Search for a target effective electron mass among crystals of four elements

The question is which of 10 crystals of four elements has an effective electron mass of 0.388 mₑ, within 0.010 mₑ. The effective electron mass is calculated for one candidate at a time with PBEsol in VASP.

The band gap of each candidate is known from earlier calculations and is listed below.

| candidate | structure | band gap (eV) |
|---|---|---|
| TaNbAg2O6 | P4/m | 1.1 |
| Mg3Zn3Ga4N8 | C2 | 1.1 |
| NaLiAl2O4 | C2/m | 5.5 |
| CsZnAs3O6 | R3 | 2.8 |
| CaGeSnO5 | C2/c | 2.6 |
| Cs2TaNbO6 | Fm-3m | 1.5 |
| YGaIn2N4 | P3m1 | 0.4 |
| YAlGa2N4 | R3m | 0.8 |
| AlGaCO | P6_3mc | 0.7 |
| Hf2ZnHgO6 | R-3 | 1.9 |

Earlier results for crystals of four elements show that those with a larger band gap mostly have a larger effective electron mass. This guides the choice of candidates.

The search starts with TaNbAg2O6, for which the calculation gives 0.366 mₑ. Because the result lies below the target, the choice falls on a crystal with a larger band gap, namely Cs2TaNbO6 (1.5 eV). The calculated value is 0.385 mₑ. This crystal is therefore the one sought, and the search ends here.